In this part we want to find the pressure at which the minimum optical phonon frequency of FeNi3 (Cu3Au type) reaches 220.3 cm⁻¹, within 0.6 cm⁻¹. To answer this we ran calculations with PBEsol in GPAW. The calculations could be done at 0, 2.5, 5 and 7.5 GPa only.

We started at 0 GPa and got 211.7 cm⁻¹. The value from the first run, at the extreme setting, was too low. With only one direction left to go, we moved on to 5 GPa. This run gave 219.9 cm⁻¹. This is close enough to 220.3 cm⁻¹, and we are done after two runs.